The aim is to find, among 12 crystals that contain silicon, one with a Grüneisen parameter of 2.217 (tolerance 0.080). Each candidate is calculated in turn with PET-OMAD-S in UPET. From earlier calculations, the candidates have the following shear moduli:

<table>
<tr><th>candidate</th><th>shear modulus (GPa)</th></tr>
<tr><td>CaGaSiH (P3m1)</td><td>38.7</td></tr>
<tr><td>WSi (WC type)</td><td>95.8</td></tr>
<tr><td>SiSn7 (P-43m)</td><td>17.6</td></tr>
<tr><td>NaAlSi (P4/nmm)</td><td>21.6</td></tr>
<tr><td>NaInSi (P4/nmm)</td><td>13.6</td></tr>
<tr><td>Si2As2O (Cmc2_1)</td><td>33.5</td></tr>
<tr><td>Si3Ge (R3m)</td><td>48.0</td></tr>
<tr><td>Co3PtSi4 (R3)</td><td>82.6</td></tr>
<tr><td>ReSi (P2_13)</td><td>95.5</td></tr>
<tr><td>Co3PdSi4 (R3)</td><td>90.0</td></tr>
<tr><td>Si5Sn (I-4m2)</td><td>37.8</td></tr>
<tr><td>PtIrSi (half-Heusler)</td><td>87.5</td></tr>
</table>

Following earlier results for crystals that contain silicon, in which a higher shear modulus mostly came with a larger Grüneisen parameter, the choice is made accordingly.

We start with Si5Sn, which gives 0.316.

Since the value is too low, we pick WSi with its higher shear modulus (95.8 GPa) and obtain 2.676.

By a straight line through the last two results, the target lies at a shear modulus of about 84.5 GPa. The closest remaining crystal, Co3PtSi4 (82.6 GPa), gives 2.107.

A linear estimate from the last two results points to a shear modulus near 85.2 GPa, so we take PtIrSi (87.5 GPa), the nearest remaining, and get 2.272.

That is within tolerance. This crystal is the one looked for, and the search ends.